We looked among 13 crystals that contain silver for one whose formation energy came to 0.1119 eV/atom, within 0.0200 eV/atom, calculating one candidate after another with PET-OMAD-S in UPET. For each candidate, the volume per atom was known from previous calculations. These values are collected in the following table.

\begin{tabular}{lrr}
\hline
candidate & structure & volume per atom (Å³) \\
\hline
ZnAg & CsCl type & 15.11 \\
La2Al4Cu3Ag3 & Amm2 & 18.04 \\
SrAg2Si2 & I4/mmm & 19.53 \\
Cu2Ag & P-3m1 & 13.31 \\
LiLa3Ag4 & Im-3m & 24.99 \\
ScGaAg2 & Heusler & 17.11 \\
CaAg & Cmcm & 25.72 \\
TaAgW3 & Cm & 16.16 \\
K2AgSbCl6 & Fm-3m & 28.84 \\
Ag2SnBr6 & Fm-3m & 28.51 \\
AgAu2PdSn16 & P2 & 24.49 \\
AgAuS & Pnma & 19.91 \\
Li3Ag3Sn2 & Pmm2 & 17.30 \\
\hline
\end{tabular}

Among crystals that contain silver, a larger volume per atom had mostly gone together with a lower formation energy in earlier results. The search made use of this.

The search began with AgAuS, which gave 0.0698 eV/atom.

The result fell short, so a crystal with a smaller volume per atom came next. SrAg2Si2, at 19.53 Å³, gave -0.3497 eV/atom.

SrAg2Si2 went against the rule of thumb and moved the result away from the target. Other factors besides the volume per atom were at work, and the search continued. Since the value was below the target, Cu2Ag was tried next, with a smaller volume per atom of 13.31 Å³. The result was 0.1100 eV/atom.

That was close enough to 0.1119 eV/atom, so this crystal was the one the search had been looking for. It took three runs.